## Screening of crystals that contain indium by minimum direct gap

Among 12 crystals that contain indium, a crystal with a minimum direct gap of 1.761 eV, within 0.050 eV, is sought. Calculations with RPBE in GPAW 26.7.0 are carried out for one candidate after another. The following table gives the known mean atomic mass of each candidate.

```
candidate  structure  mean atomic mass (u)
AlInP2         P-4m2                  50.9
AlIn3N4        P-43m                  53.4
InAlN2          P3m1                  42.5
AlInAsP         P3m1                  61.9
Al2InP3         P3m1                  43.6
Al2InSb3       I-4m2                  89.0
Al5InSb6        P3m1                  81.7
Al5InP6         P3m1                  36.3
AlGaIn2O6      P-6m2                  42.2
GaInN2          R-3m                  53.1
In2Ge2O7       Fd-3m                  44.3
In2CdSe4       I-42m                  94.0
```

Earlier results for crystals that contain indium show that those with a higher mean atomic mass mostly have a smaller minimum direct gap. This was used to guide the choice of candidates.

In2CdSe4 is calculated first. A minimum direct gap of 0.881 eV is obtained. With the result too low, AlInAsP is taken next, as its mean atomic mass of 61.9 u is lower. It gives 1.026 eV. Since the value is too low, a candidate with a lower mean atomic mass is chosen. AlGaIn2O6 (42.2 u) gives 1.778 eV. AlGaIn2O6 gives 1.778 eV and thus meets the target of 1.761 eV, after three runs in total.